# Finding the pressure that gives TaP (I4_1md) a chosen elastic constant C44

The task is to find the pressure at which the elastic constant C44 of TaP (I4_1md) reaches 114.85 GPa, within 0.40 GPa. We answer this with PET-OMAD-S calculations in UPET 0.3.1. Calculations are available only at the following settings: 0, 2, 4 and 8 GPa.

Our first setting is 0 GPa. The result is 106.38 GPa. The first run used the setting at one end of the available range, and its result was too low. That leaves only the settings on one side, so the workflow moves on to 2 GPa, which gives 108.41 GPa. A linear estimate based on the last two runs points to about 8.3 GPa. At 8 GPa, the closest setting available, we obtain 114.61 GPa. The value of 114.61 GPa at 8 GPa lies within the tolerance, so we stop here. It took three runs to reach 114.85 GPa.

For reference, all of the runs are collected here in the order they were carried out.

| pressure (GPa) | C44 (GPa) |
|---|---|
| 0 | 106.38 |
| 2 | 108.41 |
| 8 | 114.61 |